Searching crystals that contain molybdenum for a target formation energy

Which of 10 crystals that contain molybdenum has a formation energy of −2.28 eV/atom, within 0.09 eV/atom? We calculate the formation energy one candidate at a time with r2SCAN in VASP 6.6.1.

The table below lists the mean nearest-neighbour distance for every candidate, taken from earlier calculations.

| candidate | mean nearest-neighbour distance (Å) |
|---|---|
| NbAl10Mo (R-3) | 2.7095 |
| Ti3NbMo4 (P4/mmm) | 2.7478 |
| CrMoSi2 (P2_1) | 2.3633 |
| CaMoSnO6 (P312) | 1.9941 |
| Mo3P2 (P4/mbm) | 2.4834 |
| Nb2WMoSi8 (Cmm2) | 2.6330 |
| V3MoO8 (Cm) | 1.8153 |
| Nb3MoCN3 (Pmm2) | 2.1602 |
| AgMo (Cmme) | 2.6879 |
| TaNbW5Mo (R3m) | 2.7394 |

Earlier results give us a hint for crystals that contain molybdenum. Those whose mean nearest-neighbour distance is larger mostly have a formation energy that is higher, so we pick candidates with that in mind.

1. We start with TaNbW5Mo, whose formation energy comes out as −0.07 eV/atom.
2. Since the result is above the target, we pick a crystal with a smaller mean nearest-neighbour distance, namely CaMoSnO6 (1.9941 Å). It gives −2.33 eV/atom.

That matches the target of −2.28 eV/atom, so this is the crystal we were looking for, found after two runs.